### Finding the pressure that gives CdSe (zinc blende) the wanted band gap

For CdSe (zinc blende), we look for the pressure at which the band gap comes to 0.54 eV, allowing 0.02 eV either way. We use PBE in the unnamed plane-wave code for each calculation. The available settings are -2, -1, 0, 0.9, 2.1, 4.5, 9, 15, 22.5 and 30 GPa, and runs can only be done at these values.

For a start, we try 0 GPa, which gives 0.49 eV.

This value is below the target. With only one run, we cannot yet tell which direction helps, so we try 0.9 GPa next and get 0.53 eV.

We have hit the target of 0.54 eV closely enough, so no more runs are needed. In total the search took two runs.